Screening crystals of two elements by transverse speed of sound

Question: which of 15 crystals of two elements reaches a transverse speed of sound of 2.81 km/s, within 0.07 km/s? I answer it one calculation at a time, with HSE06 in the unnamed code. Known mean nearest-neighbour distances of the candidates, from earlier calculations:

| candidate | mean nearest-neighbour distance (Å) |
|---|---|
| Y2C (R-3m) | 2.49 |
| TaNb (R-3m) | 2.82 |
| K2O (antifluorite) | 2.77 |
| Ta3Pd (Pm-3n) | 2.66 |
| PtPb (NiAs type) | 2.80 |
| NiB (Cmcm) | 1.94 |
| In2Ru (P4/mmm) | 2.73 |
| IrSn (P6/mmm) | 2.72 |
| PbS (rock salt) | 2.98 |
| TaPd (R-3m) | 2.83 |
| AlPd3 (I4/mcm) | 2.55 |
| TiNi3 (Cu3Au type) | 2.52 |
| ZrSn2 (Cmcm) | 2.96 |
| NbAu3 (P4/mmm) | 2.89 |
| Na3P (ReO3 type) | 2.74 |

My choice follows earlier results for crystals of two elements, in which the transverse speed of sound is mostly lower where the mean nearest-neighbour distance is larger.

Starting with AlPd3: 2.36 km/s. Too low a result was obtained, and the next candidate, Y2C, was picked for its smaller mean nearest-neighbour distance of 2.49 Å. Its result is 2.84 km/s. That matches 2.81 km/s, so the search ends here.